**Finding the biaxial strain in the (10-10) plane at which Ti (hcp) reaches a set strain normal to the plane**

At which biaxial strain in the (10-10) plane does the strain normal to the plane of Ti (hcp) reach 1.20 %, within 0.20 %? HSE06 calculations in the unnamed code answer this. Calculations are available only at -2.4, -1.2, +1.2 and +2.4 %.

At −2.4 %, the first run yields 2.08 %. The current value is too high, and a crystal that is stretched in a plane usually gets thinner across it. This points to +1.2 % as the next setting. It gives −0.89 %. A straight line through the two latest results meets the target near −1.3 %, so the next run uses −1.2 % and gives 1.11 %. This is within the tolerance, so the search ends.

Each run mentioned above appears in the table below, earliest first.

```
strain (%)	normal strain (%)
-2.4	2.08
1.2	-0.89
-1.2	1.11
```